The question here concerns AuBr (P4_2/ncm): what number of layers brings its electron affinity to 3.70 eV, give or take 0.02 eV? Calculations with LDA, carried out in GPAW 26.7.0, provide the answer. Before these calculations, the crystal structures had been relaxed with a different method, namely PBE+D3(BJ). Runs can be made at 1, 2, 3 and 5 layers, but not at values in between or beyond these.

We begin at 5 layers, where the calculation yields 4.13 eV. With the first setting at the end of the range giving a value that is too high, there is only one direction left in which to look. The search therefore continues with 3 layers, which yields 4.07 eV. The last step went the right way but not far enough, so the next run is at 2 layers, further on. It gives 3.98 eV. Since the value moved toward the target but fell short, we go on to 1 layer and obtain 3.71 eV. Since this is within the tolerance, no further runs are needed, and the search ends after four runs.